# Screening crystals that contain tungsten by Fermi velocity

Goal: among 10 crystals that contain tungsten, find one whose Fermi velocity is 8.11 ×10⁵ m/s within 0.20 ×10⁵ m/s. Method: LDA calculations in VASP 6.6.1, one candidate after another. The crystal structures were relaxed beforehand with a different method, PBEsol.

The mean atomic mass is known for all candidates and is given below.

```
candidate  structure  mean atomic mass (u)
VW              Cmmm                 117.4
TaW2            Fmmm                 182.9
AlCoCuW         P4mm                  83.3
CrWN2           R-3m                  66.0
CrWN2          P-6m2                  66.0
WMo             Cmmm                 139.9
HfW        CsCl type                 181.2
TaWC            P3m1                 125.6
TiWN2           R-3m                  64.9
ZrWN2           R-3m                  75.8
```

Among crystals that contain tungsten, a higher mean atomic mass mostly goes with a higher Fermi velocity, as earlier results show. We use this to choose among the candidates. The first candidate is CrWN2 (P-6m2). Its Fermi velocity comes out as 3.48 ×10⁵ m/s. This is too low, so the next candidate should have a higher mean atomic mass. We take TaW2, whose mean atomic mass is 182.9 u. It gives 8.22 ×10⁵ m/s. The result lies within the tolerance around the target, which makes this crystal the answer to the search.